This entry records a search over biaxial strain in the (10-10) plane for SiO2 (P6_222). The target is a band gap of 6.01 eV, within 0.01 eV, and each run is a WC calculation in SIESTA. The crystal structures were relaxed beforehand with r2SCAN, not with the method used here. The available runs cover -1.2, 0, +1.2 and +2.4 % and nothing in between.

At 0 % the result is 5.96 eV. That is too low, and one run does not tell me which way to go, so I try +2.4 % next. It gives 5.72 eV. That moved away from the target. I switch to -1.2 %, on the other side, and get 6.01 eV. That is close enough, so no further runs were needed.

I list the runs below in the same order as I carried them out.

| strain (%) | band gap (eV) |
|---|---|
| 0 | 5.96 |
| 2.4 | 5.72 |
| -1.2 | 6.01 |